For Al3Ga3SbAs5 (Cm), the task is to locate the biaxial strain in the (001) plane that gives a density of 4.47 g/cm³, with a tolerance of 0.01 g/cm³. The runs are done with MACE-MPA-0+D3(BJ) in MACE. We cannot choose the setting freely, because runs are possible only at -1, 0, +1 and +2 %.

The first run, at 0 %, gives 4.60 g/cm³. Our current result is too high. We know from physics that stretching a crystal usually lowers its density. This points to +1 % as the next setting, and the calculation gives 4.54 g/cm³. A straight line through the last two runs reaches the target at about +2.2 %. The nearest setting available is +2 %, which gives 4.48 g/cm³. This is within the tolerance of the target, so the search ends here.